Among 13 crystals of three elements, the aim is to find one whose longitudinal speed of sound is 3.0 km/s, within 0.2 km/s. Each candidate is calculated in turn with MACE-MPA-0 using MACE. Below, each candidate is listed with its mean atomic mass, which is known beforehand.

| candidate | structure | mean atomic mass (u) |
|---|---|---|
| CuAu2Sn3 | C2/m | 135.6 |
| Zn6GeO7 | C2/m | 41.2 |
| Ti2CrN3 | P-3m1 | 31.6 |
| CrMoP2 | P-6m2 | 52.5 |
| Mg3PbS4 | Pm-3m | 51.0 |
| Al6Cu5Ag | Pmmm | 49.0 |
| TaSi7C8 | R3m | 29.6 |
| TaNbN | P31m | 96.0 |
| Co2Ni3Cu | Cm | 59.6 |
| SnPb6Se7 | I4/mmm | 136.8 |
| NbAl5Ni2 | I4/mmm | 43.2 |
| Nb2MnB2 | P4/mbm | 52.5 |
| Ga3AlN4 | P3m1 | 36.5 |

For crystals of three elements, earlier results suggest that the longitudinal speed of sound is mostly lower where the mean atomic mass is higher. The choice of candidates follows this trend.

The search starts with Nb2MnB2, whose longitudinal speed of sound comes out as 8.1 km/s. Since the value is too high, the search turns to a higher mean atomic mass, choosing SnPb6Se7 (136.8 u). It gives 3.1 km/s. This is the crystal the search was looking for, found after two runs.